We want the band gap of MgSe (rock salt) to come to 4.119 eV, give or take 0.020 eV, by changing the strain along [111] under uniaxial stress. Each run is a calculation with TASK in GPAW 26.7.0. These calculations start from structures that had already been relaxed with r2SCAN. Only the following settings are available for runs: -4.5, -3, -1.5 and 0 %.

At -4.5 %, the starting point, the result is 3.691 eV. An initial calculation at the limit of the range gave a value below the target. Only settings in one direction are therefore left, and -3 % follows with 3.854 eV. Drawing a straight line through the last two results, we expect the target near -0.6 %. We run at 0 %, the closest setting available, and obtain 4.121 eV. The value falls within the tolerance, so no further runs are needed. In all, the search took three runs.

The following table gathers each run mentioned above, arranged in the order in which it was made.

| strain (%) | band gap (eV) |
|---|---|
| -4.5 | 3.691 |
| -3 | 3.854 |
| 0 | 4.121 |